The aim is to find the pressure at which the band gap of AlB4As2N3 (Cm) reaches 0.304 eV, within 0.030 eV. Calculations with r2SCAN in VASP are used to answer this. The crystal structures were relaxed beforehand with a different method, r2SCAN+D3(BJ). Calculations are available only at the settings 0, 1, 2, 3 and 4 GPa.

Starting at 0 GPa, the calculation produces 0.936 eV. First run: extreme setting, value too high. Only the settings on one side remain, so 1 GPa comes next. Result: 0.727 eV. A linear estimate from the last two results places the target near 3.0 GPa. The closest setting that can be used is 3 GPa, and it yields 0.449 eV. A straight line through the last two runs reaches the target at about 4.0 GPa. The nearest available setting is 4 GPa, which gives 0.322 eV. Since this value is within the tolerance of the target value, no further runs are needed.